This section searches for the biaxial strain in the (100) plane that gives Ga5Bi3P2 (Imm2) a volume per atom of 25.43 Å³, with a tolerance of 0.07 Å³. All runs use PET-OMAD-S, as implemented in UPET. The available settings are limited to -4.5, -3, -1.5 and 0 %.

At −1.5 %, the first run yields 25.82 Å³. It is known that stretching a crystal usually gives it more volume. With the value so far too high, the search moves to −4.5 %, which yields 24.98 Å³. A straight line through the last two runs reaches the target at about −2.9 %. The nearest available setting is −3 %, which gives 25.39 Å³. This run is within the tolerance, and the search concludes after three runs.